# Crystals of space group Pm that contain selenium: identification of a crystal with a specified formation energy

Which of 13 crystals of space group Pm that contain selenium has a formation energy of -0.219 eV/atom within 0.020 eV/atom? To answer this, the formation energy was calculated candidate by candidate using PBE+D3(BJ) in Quantum ESPRESSO 7.5. The mean atomic mass of each candidate, known beforehand, is listed below.

\begin{tabular}{lr}
\hline
candidate & mean atomic mass (u) \\
\hline
AlGaIn2Te2Se2 & 92.4 \\
Al8Te3Se3S2 & 56.2 \\
Bi4SeS3Cl4 & 96.1 \\
SiSnSe2S2 & 61.5 \\
GeSnSe2S2 & 68.9 \\
Sb8Te3Se9 & 103.4 \\
In8Te3Se3S2 & 100.1 \\
Bi2TeSeS & 131.3 \\
Sb8SeS11 & 70.3 \\
In2Sb2Te3Se3 & 109.3 \\
Al3GaIn4Se4S4 & 65.9 \\
GaInSeS & 73.9 \\
Ga8Te3Se3S2 & 77.6 \\
\hline
\end{tabular}

The choice of candidates relied on earlier results for crystals of space group Pm that contain selenium, in which the formation energy is mostly higher where the mean atomic mass is higher.

First, AlGaIn2Te2Se2 was calculated. The result is -0.376 eV/atom.

To raise the result, a candidate with a higher mean atomic mass was selected: In2Sb2Te3Se3, with 109.3 u. It gives -0.206 eV/atom.

With this result within the tolerance, the search is complete. It required two runs.